Reaching a target density in CdS (wurtzite) by varying the biaxial strain in the (0001) plane

To find the biaxial strain in the (0001) plane at which CdS (wurtzite) has a density of 4.526 g/cm³, within 0.006 g/cm³, a series of SevenNet-0 calculations was run in SevenNet 0.13.0. Only the settings -0.8, 0, +0.8 and +1.6 % were available for the runs.

A first calculation at +1.6 % returns 4.489 g/cm³.

At this point the result is too low. It is known that stretching a crystal usually lowers its density. This points the search toward +0.8 %, where the value is 4.527 g/cm³.

Since this falls within the tolerance, the search is finished.

If one interpolates between the runs, 4.526 g/cm³ is obtained exactly at approximately +0.821 %.